K2SiF6 (Fm-3m): reaching a set density by adjusting pressure

This part concerns K2SiF6 (Fm-3m). Using PBEsol calculations in Quantum ESPRESSO 7.5, I search for the pressure at which its density is 3.59 g/cm³, give or take 0.04 g/cm³. I have set up calculations at 0, 3, 6, 9 and 12 GPa only. Settings between these values are not possible.

At 0 GPa I get 2.78 g/cm³.

The value so far was too low. Since pressure raises the density, I moved to 6 GPa, on the side this points to, and obtained 3.30 g/cm³.

A straight line through the last two runs reaches the target at about 9.3 GPa. The nearest available setting is 9 GPa, which gives 3.47 g/cm³.

Drawing a straight line through the last two results, I estimate the target at roughly 11.1 GPa. I ran the closest available setting, 12 GPa, and got 3.61 g/cm³.

That result, 3.61 g/cm³ at 12 GPa, is close enough to 3.59 g/cm³, and the search ends here after four runs.